We're looking among 9 crystals of space group P-6 that contain oxygen for one with a band gap of 3.678 eV, give or take 0.100 eV. Each candidate is calculated with PBEsol in VASP, one after the other.

The table below lists the volume per atom for every candidate, taken from earlier calculations.

```
candidate	volume per atom (Å³)
HfMn5O6	10.9
LuYH6O6	8.2
HfSn5O6	15.9
YInH6O6	8.4
HfTi5O6	10.5
YScH6O6	7.9
Zr5HfO6	12.5
BaSrH3NO6	11.9
LaYH6O6	9.1
```

Earlier results for crystals of space group P-6 that contain oxygen show that those with a larger volume per atom mostly have a smaller band gap. That gives us a way to choose the next candidate. So we try HfSn5O6 first, and the band gap is 0.000 eV. The value is below the target, so we move to HfTi5O6, with its smaller volume per atom of 10.5 Å³. It gives 0.000 eV. Too low. We go to a smaller volume per atom and take YScH6O6, whose volume per atom is 7.9 Å³. That gives 4.030 eV. The linear estimate says a volume per atom of about 8.1 Å³. The best match left is LuYH6O6, with 8.2 Å³, and it comes out at 3.707 eV. This is close enough to the target of 3.678 eV, so the search can stop with this crystal.